The effective hole mass of InBiSb4Te3Se6 (single layer) is to be brought to 0.942 mₑ, within 0.020 mₑ, by choosing the biaxial strain in its plane. Each run is an r2SCAN+D4 calculation in VASP. The geometries used here come from relaxations with PBEsol. The available settings are 0, +1.2, +2.4 and +4.8 %. Runs cannot be performed anywhere else.

We start at +1.2 % and obtain 0.576 mₑ. This is too low, and one run does not show which way to go, so a second run is made at +2.4 %. It gives 0.653 mₑ. Not far enough yet. Going on to +4.8 % gives 0.944 mₑ. Result: +4.8 % gives 0.944 mₑ, which meets the target. Three runs were needed in all. Interpolation between the runs puts the exact value of 0.942 mₑ at about +4.78 %.